**In search of the right biaxial strain in the (0001) plane: the density of Y2O3 (P-3m1)**

For Y2O3 (P-3m1), I searched for the biaxial strain in the (0001) plane that sets its density to 5.664 g/cm³, within 0.006 g/cm³, using PBEsol in VASP 6.6.1. The settings available to me were limited to 0, +0.8, +1.6 and +2.4 %.

At +0.8 %, the result is 5.621 g/cm³.

So far the value was too low. It is well established that stretching a crystal usually lowers its density, so the next setting to try was 0 %, and it gave 5.660 g/cm³. This is within the tolerance, so the search is over.